Here the band gap of MnBr2 (C2/m) should come out at 1.533 eV, within 0.006 eV. The unknown is the pressure. We search for it with PBE runs in GPAW. The geometries come from an earlier relaxation with rev-vdW-DF2. Calculations can be run at 0, 0.5, 1 and 1.5 GPa, and at no other setting.

The first run is at 0.5 GPa. It gives 1.613 eV. The value is above the target. To find out which way to move, we add a run at 1 GPa. This gives 1.572 eV. Fit a straight line to the last two points. It meets the target at about 1.48 GPa. So the next run is at 1.5 GPa, the nearest setting, and gives 1.533 eV. This meets the target of 1.533 eV. We stop here.